### Search over biaxial strain in the (110) plane for a prescribed minimum direct gap in GaCuS2 (I-42d)

The aim is to find the biaxial strain in the (110) plane at which the minimum direct gap of GaCuS2 (I-42d) equals 1.15 eV to within 0.01 eV. Calculations were performed with LDA in SIESTA 5.4.2. Calculations are available only at -3.6, -2.4, -1.2 and 0 %.

The first run, at 0 %, gives 1.09 eV. An end setting was used first and its value is too low. Only one side is left to search, and -2.4 % comes next, with 1.21 eV.

Drawing a straight line through the last two points places the target at about -1.2 %. The run at -1.2 %, the nearest available setting, gives 1.15 eV. This is within the tolerance, and the search ends after three runs.

The complete set of runs, in the order performed, is given in the following table.

```
strain (%),minimum direct gap (eV)
0,1.09
-2.4,1.21
-1.2,1.15
```